Our question: at what biaxial strain in the (0001) plane does the volume per atom of SiGe2Sn (R3m) reach 26.757 Å³, within 0.050 Å³? We answer it with PBE calculations in CP2K. Keep in mind that we cannot pick any setting we like. Runs exist for 0, +0.8, +1.6 and +2.4 % and nothing else.

Our starting point is 0 %. There the value is 26.108 Å³.

We are too low at the moment. Recall that stretching a crystal usually gives it more volume. This points us to +1.6 %, which gives 26.787 Å³.

This is close enough to the target of 26.757 Å³. We stop here.